To find the share of S replaced by Se at which the formation energy of SnS2 (Fd-3m) comes to -0.3529 eV/atom within 0.0020 eV/atom, we ran PBE calculations in the unnamed code. The possible settings were 0, 25, 50, 87.5 and 100 %, and runs were restricted to these.

The first run, at 0 %, gave -0.3790 eV/atom.

After the first run at the end of the range gave too low a value, the only settings left were on one side of it. We ran 50 % next. The result was -0.3523 eV/atom.

This was within the tolerance, so the search ended after two runs.